Which of 12 crystals of space group C2/m that contain selenium has a density of 7.899 g/cm³, to within 0.100 g/cm³? To answer this, the density is calculated for one candidate at a time, with rev-vdW-DF2 in VASP.

As a guide, the table below shows the mean atomic mass of each candidate, known beforehand.

<table>
<tr><th>candidate</th><th>mean atomic mass (u)</th></tr>
<tr><td>ScMnSe3</td><td>67</td></tr>
<tr><td>ZnHgSe2</td><td>106</td></tr>
<tr><td>Cd2TeSe</td><td>108</td></tr>
<tr><td>W2Te3Se</td><td>138</td></tr>
<tr><td>GaSe</td><td>74</td></tr>
<tr><td>HfVSe4</td><td>91</td></tr>
<tr><td>ZrPtSe4</td><td>100</td></tr>
<tr><td>Mo2SeS3</td><td>61</td></tr>
<tr><td>Hf2TiSe6</td><td>98</td></tr>
<tr><td>HfPtSe4</td><td>115</td></tr>
<tr><td>MnAsSe3</td><td>73</td></tr>
<tr><td>TiPtSe4</td><td>93</td></tr>
</table>

Since earlier results for crystals of space group C2/m that contain selenium show the density mostly to be higher when the mean atomic mass is higher, the candidates are chosen with this in mind.

Starting with TiPtSe4, we obtain a density of 7.110 g/cm³. As the result lies below the target, the next choice is ZnHgSe2, with a higher mean atomic mass of 106 u. It gives 7.956 g/cm³. This is the crystal that was sought, so the search stops after two runs.